Aim: find the biaxial strain in the (001) plane at which Na4Br3Cl (Pm-3m) has a minimum direct gap of 5.61 eV (tolerance 0.01 eV). Method: HSE06@PBE, run in GPAW. Geometries: taken from a prior relaxation with r2SCAN. Only -1, 0, +1 and +2 % can be run, and nothing else is available.

Starting at 0 % gives 5.56 eV. Since the value is too low and one run cannot show the trend, a run at −1 % follows. It gives 5.62 eV. That meets the target of 5.61 eV within tolerance. No further runs needed. An interpolation between the runs puts the exact value of 5.61 eV at about −0.83 %.